The aim is the biaxial strain in the (11-20) plane at which Mg2In2O5 (P6_3/mmc) has an in-plane stress of 3.9 GPa (tolerance 0.4 GPa). Runs were done with r2SCAN in VASP. The setting can only take the values -2, -1, +1 and +2 %.

Starting at -1 % gives -1.8 GPa.

The last value is too low, and more stretching needs more tensile stress. The next setting is therefore +2 %, with a result of 3.7 GPa.

The target was 3.9 GPa, and this result is within the tolerance, which ends the search.